### Picking a crystal with a set volume per atom from crystals that contain magnesium

The question is which of 9 crystals that contain magnesium has a volume per atom of 30.286 Å³, within 0.700 Å³. The volume per atom is calculated with PBEsol in VASP 6.6.1, one candidate at a time.

For all candidates, the mean atomic mass is known beforehand:

| candidate | structure | mean atomic mass (u) |
|---|---|---|
| Mg3Ag2Te4 | P-43m | 88.78 |
| MgCuAg | Imma | 65.24 |
| Mg2Pb2SeS3 | P3m1 | 79.77 |
| Ca8MgCdSe10 | P3m1 | 62.35 |
| MgCuO2 | P-6m2 | 29.96 |
| MgNb | CsCl type | 58.61 |
| Mg3ZnCl8 | P1 | 35.16 |
| MgWO4 | Cmcm | 45.36 |
| MgIn4P4O | P-43m | 62.35 |

To pick the next candidate, it helps that earlier results for crystals that contain magnesium show the volume per atom mostly rising with the mean atomic mass: a higher mean atomic mass tends to mean a larger volume per atom. A first run on Mg3ZnCl8 yields 27.834 Å³. That is too low, so a crystal with a higher mean atomic mass comes next: MgNb, whose mean atomic mass is 58.61 u. It gives 18.230 Å³. Here MgNb breaks the rule of thumb, moving away from the target, so more than mean atomic mass matters. To bring the value up, Mg3Ag2Te4 is next, as its mean atomic mass is higher (88.78 u). The result is 30.216 Å³. It falls within the tolerance, so the crystal has been found.